## Which of the crystals that contain palladium has the net spin moment per atom we want

Which of 11 crystals that contain palladium has a net spin moment per atom of 0.496 μB, within 0.040 μB? To find out, we run PBEsol calculations in Quantum ESPRESSO, one candidate per run. For the structures, we used ones already relaxed with PBE, a separate method from the one used here.

From earlier calculations we already know the density of states near the Fermi level of each candidate:

```
candidate           DOS within 0.2 eV of the Fermi level (states/eV per atom)
FeCoPd2 (Cmmm)                                                          0.947
Ni2PdPt (P4/mmm)                                                        1.553
MnFeNi3Pd3 (P-4m2)                                                      0.684
TiFe2Pd (P4mm)                                                          0.807
NiPd (P4/nmm)                                                           1.476
FePd3 (Cu3Au type)                                                      0.818
MnFe3Ni2Pd2 (P4mm)                                                      0.783
CoNiPd (I4mm)                                                           1.102
FePd (R-3m)                                                             0.928
MnFePd6 (P4/mmm)                                                        0.734
Ni2PdPt (R3m)                                                           1.587
```

Because earlier results for crystals that contain palladium show a higher density of states near the Fermi level mostly paired with a smaller net spin moment per atom, the density of states near the Fermi level guides which candidate to try.

1. Our first calculation is for MnFeNi3Pd3, which comes to 1.214 μB.
2. That is too high, so a crystal with a higher density of states near the Fermi level comes next: CoNiPd, with a density of states near the Fermi level of 1.102 states/eV per atom. It gives 0.960 μB.
3. The value is too high. A crystal with a higher density of states near the Fermi level is taken next, NiPd (1.476 states/eV per atom), and gives 0.496 μB.

Here we have it: this crystal is the one we wanted.